The search covers 12 crystals of two elements, and ends when a candidate with a maximum zone-centre phonon frequency without LO shift of 580 cm⁻¹, within 30 cm⁻¹, is found. Each r2SCAN calculation is done in the unnamed code. The volume per atom of each candidate, known from earlier calculations, is listed below.

| candidate | structure | volume per atom (Å³) |
|---|---|---|
| HfO2 | Pca2_1 | 11.13 |
| RhSb3 | Im-3 | 25.22 |
| OsSi | P2_13 | 13.46 |
| WAs2 | C2/m | 17.01 |
| Pt2W | I4/mmm | 15.49 |
| PbTe | rock salt | 34.87 |
| Ti2N | CdI2 type | 12.34 |
| GeO2 | P6_222 | 16.33 |
| PdPt3 | I4/mmm | 15.16 |
| NbW2 | CdI2 type | 16.46 |
| SiC2 | P3m1 | 8.89 |
| PtIr | P4/mmm | 14.73 |

In earlier results for crystals of two elements, those with a larger volume per atom have mostly had a lower maximum zone-centre phonon frequency without LO shift. This trend, which holds for crystals of two elements, is used to guide the choice. The first calculation, for WAs2, gives a maximum zone-centre phonon frequency without LO shift of 292 cm⁻¹. The value is below the target. The next candidate has a smaller volume per atom: Ti2N, at 12.34 Å³, which gives 571 cm⁻¹. Ti2N meets the target with 571 cm⁻¹, after two runs.